**A target mean nearest-neighbour distance among crystals of space group Fmmm**

Here 11 crystals of space group Fmmm are searched for a mean nearest-neighbour distance of 2.620 Å, within 0.020 Å, with one candidate at a time calculated by PBEsol in VASP 6.6.1.

Already known for each candidate is the mean atomic mass, given in the following table.

```
candidate	mean atomic mass (u)
CaGa4	63.8
Rb2Co3S4	52.9
Rb2Pd3S4	68.7
Sc3InN4	38.2
W2S3O3	64.0
Mn2Au	102.3
ZrWC	95.7
MnGa2Hg2	119.1
Cd2SnPb5Te6Se2	143.9
TaW2	182.9
AlCuRh	64.5
```

Since earlier results for crystals of space group Fmmm show a higher mean atomic mass mostly going with a larger mean nearest-neighbour distance, the candidates are chosen accordingly. The search starts with ZrWC, which gives 2.399 Å. Next, because the value is too low, comes MnGa2Hg2, whose mean atomic mass of 119.1 u is higher. Its result is 2.501 Å. On a straight line through the two latest results, the target lies near a mean atomic mass of 146.4 u. Among the remaining candidates, Cd2SnPb5Te6Se2 (143.9 u) is closest and yields 3.058 Å. Taken together, the results so far and the rule guiding the search place the sought crystal at a mean atomic mass between 119.1 u and 143.9 u. None of the candidates not yet computed falls in that range, so the search closes after three runs without a match. The nearest value came from MnGa2Hg2, at 2.501 Å.